Calculations with LDA in VASP 6.6.1 were used to find the strain along [0001] under uniaxial stress at which the uniaxial stress of K2SeO (P6_3mc) is 0.16 GPa, within 0.04 GPa. The setting can only take the values -1.6, -0.8, +0.8 and +1.6 %.

The initial calculation at +1.6 % gives 0.37 GPa. The value so far is too high. Since more stretching needs more tensile stress, the next setting to try is -0.8 %, which gives -0.18 GPa. A straight line through the last two runs hits the target at about +0.68 %. The nearest available setting is +0.8 %, which gives 0.18 GPa. This meets the target within the tolerance. Total: three runs.

Below is the complete record of runs, in chronological order.

| strain (%) | uniaxial stress (GPa) |
|---|---|
| 1.6 | 0.37 |
| -0.8 | -0.18 |
| 0.8 | 0.18 |